## Finding a target effective electron mass among crystals that contain nitrogen

This search goes through 10 crystals that contain nitrogen to find an effective electron mass of 0.212 mₑ, within 0.010 mₑ. We calculate the effective electron mass with r2SCAN in the unnamed code for one crystal at a time.

Earlier calculations give the minimum direct gap of each candidate, as the following table lists.

| candidate | structure | minimum direct gap (eV) |
|---|---|---|
| Ga3SbN4 | Cm | 1.484 |
| YAl4N5 | C2/m | 2.720 |
| YSc2Al2N5 | R3m | 1.698 |
| GeSn5N8 | Pm | 0.694 |
| Y3GaN4 | P-43m | 0.765 |
| B2PN | P3m1 | 1.103 |
| H4NF | P6_3mc | 6.811 |
| YSc4InN6 | Pm | 0.938 |
| Ge2SiN4 | Cc | 3.280 |
| Si3N4 | Fd-3m | 4.054 |

Earlier results for crystals that contain nitrogen guide the search. In these crystals, the effective electron mass is mostly larger when the minimum direct gap is larger. For Ga3SbN4, the first candidate, the calculated effective electron mass is 0.356 mₑ. This is too high, so the next candidate has a smaller minimum direct gap: GeSn5N8, with 0.694 eV. It gives 0.130 mₑ. A straight line through the last two results puts the target at a minimum direct gap of about 0.981 eV. Among the crystals left, YSc4InN6 comes nearest with 0.938 eV, and it gives 0.314 mₑ. A smaller minimum direct gap should bring the value down, so we try Y3GaN4 (0.765 eV) and find 0.277 mₑ. The search ends here without a match. The results so far, together with the rule that guides the search, place the wanted crystal at a minimum direct gap between 0.694 eV and 0.765 eV, but none of the untried candidates falls in that range. The closest result is that of Y3GaN4, at 0.277 mₑ.